**The biaxial strain in the (001) plane at which In5As4P (Cm) reaches the wanted minimum direct gap**

Our aim was to tune the biaxial strain in the (001) plane until the minimum direct gap of In5As4P (Cm) came within 0.01 eV of 0.48 eV. All runs were done in VASP with HSEsol. All crystal structures come from an earlier relaxation with r2SCAN. The runs were limited to -4.5, -3, -1.5 and 0 %, so no other settings were available to us.

We started at 0 % and got 0.44 eV. The value from the first run, at the extreme setting, was too low. With only one direction left to go, we moved on to −3 %. This run gave 0.51 eV. Following a straight line through the two latest points, the target should be at roughly −1.7 %. At −1.5 %, the closest setting available, we get 0.49 eV. That is within the tolerance, so the search stops here.